# Screening crystals that contain vanadium by formation energy

The search covers 13 crystals that contain vanadium. The goal is a formation energy within 0.0800 eV/atom of −2.2580 eV/atom, computed with PBEsol in VASP 6.6.1 for one candidate after another.

Each candidate's mean nearest-neighbour distance is already available from earlier calculations, as shown here.

\begin{tabular}{lrr}
\hline
candidate & structure & mean nearest-neighbour distance (Å) \\
\hline
TaV2N3 & P-6m2 & 2.09 \\
VPO4 & Cmcm & 1.61 \\
V2TlS2 & I4/mmm & 2.54 \\
V2N3 & P-3m1 & 1.74 \\
VGaCo2 & Pm-3m & 2.44 \\
HfTi4VN6 & P3m1 & 2.11 \\
ZrVMoSi6 & P2 & 2.52 \\
VPtTe4 & P-3m1 & 2.69 \\
VCu3Se4 & P-43m & 2.36 \\
TaNbV2O8 & Pmm2 & 1.86 \\
Ta2VSiC2 & I4mm & 2.19 \\
HfV3CN3 & P4mm & 2.02 \\
NbVCN & Pm & 2.13 \\
\hline
\end{tabular}

Earlier results for crystals that contain vanadium show that those with a larger mean nearest-neighbour distance mostly have a higher formation energy. This guides the choice. For ZrVMoSi6, the first candidate, the calculated formation energy is −0.5617 eV/atom. Since the value exceeds the target, we pick V2N3, with a smaller mean nearest-neighbour distance of 1.74 Å. Its result is −1.0073 eV/atom. The value is too high. Moving to a smaller mean nearest-neighbour distance, we take VPO4, whose mean nearest-neighbour distance is 1.61 Å, and obtain −2.3090 eV/atom. This crystal is the one that was looked for, so the search ends after three runs.